For ZnS (zinc blende), the aim was to find the shear strain between [110] and [001] at which the band gap came to 1.942 eV, to within 0.007 eV. This was done by calculations with PBEsol, using VASP. Calculations could be performed at 0, +1.5, +3 and +4.5 %, and at these settings alone.

A first run was made at +3 %. It gave 1.994 eV. As the result lay above the target and the direction was not yet known, a second run was made at +4.5 %. This gave 1.938 eV.

It fell within the tolerance, so the search stopped at this point. Exactly 1.942 eV would have required a setting of about +4.39 %, as interpolated between the runs.